Objective: find the pressure at which the volume per atom of GaInAsP (P3m1) reaches 22.729 Å³ within 0.070 Å³. Each run is a PET-OMAD-S calculation in UPET. Runs are available only at the following settings: 0, 1, 2, 3 and 4 GPa.

Starting at 0 GPa, the result is 24.052 Å³.

Because pressure lowers the volume per atom, and the value obtained so far is too high, the search moves to 1 GPa. This run gives 23.689 Å³.

A straight line through the two most recent results crosses the target at approximately 3.6 GPa. Calculated at 4 GPa: 22.738 Å³.

This is within the tolerance, and the search ends.